The question is at which thickness of a film with (101) faces the mean nearest-neighbour distance of NiCu (P4/mmm) reaches 2.4191 Å, within 0.0010 Å. Calculations with LDA in VASP 6.6.1 answer it. Runs are possible only at the following settings: 6, 8, 10 and 12 Å.

The first setting is 10 Å. It yields 2.4162 Å. This is below the target. A second point is needed to see the trend. It is taken at 8 Å and gives 2.4078 Å. The last step went the wrong way. The next run is at 12 Å, on the other side. It gives 2.4196 Å. The condition is fulfilled. No further runs are needed.